Searching among crystals of space group Cm for a chosen band gap

The aim is to find which of 11 crystals of space group Cm has a band gap of 0.750 eV, within 0.090 eV. The band gap is calculated for one candidate at a time, with PBEsol in SIESTA. Before these calculations, all structures were relaxed with PBE. Each candidate's mean atomic mass is already available. The values are given below.

```
candidate   mean atomic mass (u)
Al3Ga4InN8                  36.7
In2SiGeO7                   40.2
Zr4HfTiN6                   56.3
Cs4Sb3As3                  112.2
Ga2SiGeO7                   32.0
Al3BP4                      27.0
Ti6TaVC4                    47.3
Lu4S5O                      87.6
LuZrAu3Pt                  175.4
Al2SiGeO7                   24.2
SiGe2C2                     39.5
```

Among crystals of space group Cm, a higher mean atomic mass mostly goes with a smaller band gap, as earlier results show. The search uses this to choose the next candidate.

The first candidate, Cs4Sb3As3, gives 0.395 eV. A result that is too low calls for a lower mean atomic mass. The candidate Zr4HfTiN6 has 56.3 u. It yields 0.000 eV. The rule of thumb fails for Zr4HfTiN6, whose result moved away from the target. The mean atomic mass does not determine everything. Since the result is too low, Al3BP4 is chosen next for its lower mean atomic mass of 27.0 u. It yields 0.790 eV. This value is within the tolerance. The search thus ends after three runs with this crystal.